Searching crystals that contain selenium for a target band gap

Using VASP 6.6.1 at the HSEsol level, we looked for a crystal among 11 crystals that contain selenium whose band gap is 0.4 eV, within 0.1 eV, one calculation at a time. Relaxation of the structures had been done with r2SCAN ahead of these runs. Known values of the mean atomic mass for the candidates are as follows.

```
candidate           mean atomic mass (u)
Mg6Te2Se3S (P3m1)                     56
Cd3Te2Se (Imm2)                      112
Bi2Se3 (R-3m)                        131
FeSe2 (Pnnm)                          71
MgZn3Se2S2 (P3m1)                     55
Mg3ZnTe2Se2 (Cmmm)                    69
Cu3AgP4Se4 (Pm)                       62
Cd4TeSe2S (Pmmm)                      96
Cd3Pb3Se4S2 (P4mm)                   112
MgZnSe2 (R-3m)                        62
Mg3ZnSe4 (Cmmm)                       57
```

Going by earlier results for crystals that contain selenium, candidates with a higher mean atomic mass should mostly have a smaller band gap, so the choice is made on that basis.

The search starts with Cd3Pb3Se4S2, giving 0.2 eV. The result is below the target, so we moved to Cd4TeSe2S, whose mean atomic mass is lower at 96 u. It gives 0.0 eV. The rule of thumb fails for Cd4TeSe2S, whose result moved away from the target. Clearly the mean atomic mass is not the whole story, and the search continues. Since the value falls short, we chose Mg3ZnTe2Se2, with a lower mean atomic mass of 69 u, and obtained 0.4 eV. This meets the target of 0.4 eV, so it is the crystal in question.